The question is at which biaxial strain in the (0001) plane the minimum direct gap of MgZn4Cd3O8 (P3m1) reaches 0.602 eV, within 0.005 eV. Calculations with revPBE+D3(BJ) in SIESTA 5.4.2 answer it. The crystal structures had been relaxed beforehand with PBEsol. Only the settings -2, -1, 0, +1 and +2 % are available for runs.

At 0 % the result is 0.591 eV. This falls short of the target. A second setting is tried to see the trend. At -1 % the result is 0.564 eV.

The last change made matters worse. The setting +2 % lies on the other side. It yields 0.635 eV. A straight line through the last two runs reaches the target at about +0.6 %. The nearest available setting is +1 %. It gives 0.614 eV. Between 0 % and +1 % there is no further setting. Their results enclose the target of 0.602 eV. Each misses the tolerance. The best available result is 0.591 eV, from 0 %. Interpolating linearly gives about +0.5 % for the target.